The task is to find which of 11 films that contain silicon reaches an ionisation energy of 5.5 eV ±0.1 eV. Candidates are run one by one with PBEsol in VASP.

The band gap of every candidate is already known from previous calculations:

| candidate | crystal structure | film | band gap (eV) |
|---|---|---|---|
| Zr5Si5S4O16(001) | – | 13 Å, S at the surface | 1.338 |
| Si5Ge2C3(100) | C2 | 11.4 Å | 0.297 |
| Si3PbC4(11-20) | P3m1 | 6.5 Å | 0.410 |
| ZrSiO4(001) | I4_1/a | 10.5 Å | 4.138 |
| AlInSi2O7(001) | – | 9 Å, In at the surface | 2.091 |
| Si7Sn(010) | Cmm2 | 19.0 Å, H-capped | 0.271 |
| SiGe2Sn(100) | Pmn2_1 | 10.3 Å, H-capped | 0.861 |
| LiSi2N3(110) | Cmc2_1 | 9.2 Å | 3.654 |
| Sr2Ca2SiGe(100) | Pmn2_1 | 9.8 Å | 0.242 |
| ZnSiCS(11-20) | R3m | 6.6 Å | 1.117 |
| Si3GeC2(100) | C2 | 5.0 Å | 0.172 |

Among films that contain silicon, those with a larger band gap have mostly had a higher ionisation energy in earlier results. That guides which candidate to try. Starting with AlInSi2O7(001): 5.0 eV. Fell short. Next, LiSi2N3(110), whose band gap is larger at 3.654 eV, gives 5.6 eV. This crystal fits, so the search stops.